At which strain along [0001] under uniaxial stress does the minimum direct gap of MgZnO2 (P3m1) come to 1.647 eV, within 0.005 eV? We answer this with WC calculations in Elk 10.4.9. All calculations start from structures relaxed with PBEsol. Calculations are only available at the following settings: -3, -1.5, 0, +1.5 and +3 %.

At 0 %, the first run gives 1.713 eV. This is above the target, and one point is not enough to show which way to move. A second run at +3 % gives 1.647 eV. This is close enough to the target of 1.647 eV, and the search ends after two runs.